### Volume per atom of Sc7InN8 (P2/m) as a function of strain along [001] under uniaxial stress

Target: volume per atom of Sc7InN8 (P2/m) equal to 11.20 Å³ (tolerance 0.02 Å³). Varied: strain along [001] under uniaxial stress. Method: PET-OMAD-S, UPET 0.3.1. Runs exist for -3.6, -2.4, -1.2 and 0 % only. Other settings are not covered.

Run 1: 0 %, result 11.31 Å³.
-1.2 % is chosen next. The value so far is too high, and stretching a crystal usually gives it more volume. The run with -1.2 % gives 11.23 Å³.
The change was in the right direction but short of the target. At -2.4 %, the result is 11.15 Å³.
Result: no setting within the tolerance. Neighbouring settings -2.4 % and -1.2 % give values on either side of 11.20 Å³. The nearer one is -1.2 %, at 11.23 Å³. Interpolating linearly, 11.20 Å³ would be reached at about -1.7 %.